# Search over pressure for a target lattice parameter b in Zr2SiC (Pmmn)

Our aim was to locate the pressure at which Zr2SiC (Pmmn) has a lattice parameter b of 5.096 Å, allowing a deviation of 0.003 Å, and we did this through a series of PBE calculations in GPAW. The set of settings we were able to run comprises 0, 1.5, 3 and 4.5 GPa and nothing else.

Our starting point was 0 GPa, where the calculation gave 5.155 Å. Since pressure usually shortens the lattice parameters, and the value found so far was too high, the search shifted to 1.5 GPa, where the result was 5.134 Å. From a linear estimate based on the last two runs we expected the target at about 4.2 GPa, so we ran at 4.5 GPa, the closest setting available, and obtained 5.095 Å. Since this is within the tolerance, the search was complete.